At what strain along [1-100] under uniaxial stress does SnS2 (CdI2 type) reach a minimum direct gap of 2.20 eV, within 0.01 eV? I addressed this with a series of r2SCAN+D3(BJ) calculations in GPAW 26.7.0. For the geometries, I used structures relaxed beforehand with a different method, PBE+D3(BJ). Calculations can be carried out only at the following settings: -1, 0, +1 and +2 %.

I began at 0 % and obtained 2.15 eV.
The result is too low, but one point cannot show the direction of change, so I added a run at −1 %. This gave 2.20 eV.
The result agrees with the target within the tolerance, and the search was complete after two runs.